**A target effective electron mass among crystals with the half-Heusler structure**

Which of 8 crystals with the half-Heusler structure has an effective electron mass of 0.99 mₑ, within 0.03 mₑ? To find out, I calculated the effective electron mass with rSCAN in VASP 6.6.1 for one candidate after another. Here are the candidates with their band gap, as found in earlier calculations:

```
candidate	band gap (eV)
HfPtSi	1.45
HfNF	4.41
VIrSi	0.46
TiRuTe	1.00
HfPtGe	1.29
HfNiSi	0.81
TaFeBi	1.17
TaFeSb	1.07
```

I chose candidates using a trend from earlier results for crystals with the half-Heusler structure. Within this group, a larger band gap is mostly accompanied by a larger effective electron mass. The search began with HfNF, which gave an effective electron mass of 1.16 mₑ. The result was above the target, so the next run was HfPtSi, with its smaller band gap of 1.45 eV. It gave 1.05 mₑ. The value lies above the target, so I went on to TaFeBi, whose band gap is smaller (1.17 eV). It gave 0.38 mₑ. A linear estimate from the last two results points to a band gap of about 1.42 eV. Among those left, HfPtGe with 1.29 eV comes closest, and its result was 0.99 mₑ. With this result within the tolerance, the search is over after four runs, and this is the crystal I was after.